At which biaxial strain in its plane does the mean nearest-neighbour distance of CdI2 (single layer) reach 2.9425 Å, within 0.0030 Å? Calculations with PBEsol+D3 in SIESTA are used to find out. The available settings are limited to -3, -1.5, 0, +1.5 and +3 %.

We start at 0 %, which gives 2.9688 Å. The current value is too high. It is known that stretching a crystal usually moves its atoms apart, so -1.5 % is the sensible next setting. It gives 2.9558 Å. A linear estimate from the last two runs points to about -3.0 %. The closest setting we can use is -3 %, and it gives 2.9437 Å. Close enough to 2.9425 Å, so no further runs are needed.